## The pressure that brings SiGe (P3m1) to a chosen minimum direct gap

The goal is to find the pressure at which the minimum direct gap of SiGe (P3m1) comes to 1.412 eV, give or take 0.010 eV. The tool for this is G0W0@PBEsol, run in VASP 6.6.1. The atomic positions and cells come from an earlier relaxation with HSE06. The calculations could be run only at 0, 1.5, 3, 4.5 and 6 GPa.

We start at 0 GPa. The result is 1.296 eV.

The first run sat at one end of the range of settings, and its result came out too low. That leaves settings on one side only. The next run, at 3 GPa, gives 1.418 eV.

This meets the target closely enough, and the search ends.

Interpolation between the runs suggests that 2.85 GPa would give exactly 1.412 eV.